Finding the biaxial strain in the (001) plane at which Ba2ZrTiO6 (Amm2) reaches a target band gap

To find the biaxial strain in the (001) plane that brings the band gap of Ba2ZrTiO6 (Amm2) to 2.684 eV (tolerance 0.005 eV), we ran a series of PBEsol calculations in VASP 6.6.1. Within this study, runs can be made at 0, +1, +2 and +3 % and at no other setting.

A first calculation at 0 % results in 2.704 eV. +2 % was tried next, because the first run, made at the end of the range of settings, gave a value that was too high and left candidates on one side only. It gave 2.681 eV. With 2.681 eV at +2 %, the search ends after two runs. The interpolated setting for exactly 2.684 eV is about +1.74 %.